For LuMn4Al8 (I4/mmm), the pressure is varied until the lattice parameter c reaches 5.008 Å, within 0.008 Å. Each value comes from MACE-MPA-0 in MACE. Settings available for runs: 0, 2, 4 and 8 GPa. Intermediate values are not covered.

Starting at 0 GPa, the result is 5.077 Å. The value so far is too high. Since pressure usually shortens the lattice parameters, the next setting is 2 GPa, which gives 5.031 Å. The change was in the right direction but too small. A run at 4 GPa yields 4.992 Å. No setting reaches the target. 2 GPa and 4 GPa are neighbouring settings whose results bracket 5.008 Å, but neither lies within the tolerance. The closer one is 4 GPa, with 4.992 Å. A straight line between the two results reaches the target at about 3.2 GPa.

For reference, the runs described above are listed here in order of execution.

```
pressure (GPa)	c (Å)
0	5.077
2	5.031
4	4.992
```